At which pressure does the lattice parameter c of MgRuP2 (R3m) reach 19.567 Å, within 0.020 Å? PBE calculations in VASP 6.6.1 are used to find out. Runs are available only at 0, 1, 2, 3 and 4 GPa.

The search starts at 0 GPa, where the value is 19.714 Å. The last result is too high. Given that pressure usually shortens the lattice parameters, the search continues with 1 GPa. The result there is 19.633 Å. A linear estimate from the last two runs puts the target near 1.8 GPa. The closest setting available is 2 GPa, and it yields 19.556 Å. The result matches the target of 19.567 Å within the tolerance, so the search stops after three runs.